Biaxial strain in the (0001) plane required for a target volume per atom in As (R-3m)

For As (R-3m), the biaxial strain in the (0001) plane is sought at which the volume per atom equals 22.394 Å³ to within 0.030 Å³. The runs are done with rev-vdW-DF2 in VASP. The available settings are limited to -2.4, -1.2, 0, +1.2 and +2.4 %.

The first run, at 0 %, gives 21.975 Å³. It is known that stretching a crystal usually gives it more volume. The value so far being too low, +2.4 % was chosen next and gave 22.391 Å³. This is within the tolerance. The search ends after two runs.